Which of 15 indium-doped crystals has a maximum gap near the Fermi level of 0.927 eV, to within 0.100 eV? We calculate the maximum gap near the Fermi level for one candidate at a time, using PBEsol in VASP.

Before we begin, it helps to look at the distance to the site's neighbours of each candidate, known from earlier calculations.

```
candidate   crystal structure                                                             defect  mean distance to neighbours (Å)
SiC                    P6_3mc                                         In-doped, cell of 48 atoms                           2.1167
CdPbS2                   R-3m                                         In-doped, cell of 28 atoms                           2.8410
Cd5SeS4                    Cm                                         In-doped, cell of 30 atoms                           2.5717
BeTeO4                    I-4                                         In-doped, cell of 30 atoms                           2.0549
Cd5HgS6                    Pm                                         In-doped, cell of 24 atoms                           2.5171
ZnCdGe2P4                 I-4                                         In-doped, cell of 32 atoms                           2.5419
Si3N4                  P6_3/m                                         In-doped, cell of 28 atoms                           2.0199
Mg2TiSiO6                  R3                                         In-doped, cell of 40 atoms                           2.1267
Sc4GaN5                  R-3m                                         In-doped, cell of 40 atoms                           2.2512
SiGeO4                 I4_1md                                         In-doped, cell of 36 atoms                           2.0490
RbSn2P3O12                R-3                                         In-doped, cell of 36 atoms                           2.1305
Mg2ZnO3                 P-6m2                                         In-doped, cell of 48 atoms                           2.1462
SnSiO4                   Cmmm  In-doped, +1% biaxial strain in the (001) plane, cell of 24 atoms                           2.1042
HfZn2SnO6                  R3                                         In-doped, cell of 40 atoms                           2.1124
SiGeSnN4                   Cm                                         In-doped, cell of 28 atoms                           2.1626
```

In earlier results for indium-doped crystals, the distance to the site's neighbours and the maximum gap near the Fermi level mostly move in opposite directions, with a larger distance to the site's neighbours going with a smaller maximum gap near the Fermi level. This tells us which candidate to pick.

1. We begin with In-doped Mg2ZnO3, which gives a maximum gap near the Fermi level of 1.591 eV.
2. We are above the target, so we go to In-doped Sc4GaN5, whose distance to the site's neighbours is larger at 2.2512 Å. This gives 0.325 eV.
3. If we draw a straight line through the last two results, the target falls at a distance to the site's neighbours of roughly 2.2013 Å. The closest remaining candidate is In-doped SiGeSnN4 (2.1626 Å), which gives 0.958 eV.

This is within the tolerance, so this crystal is the one we were looking for.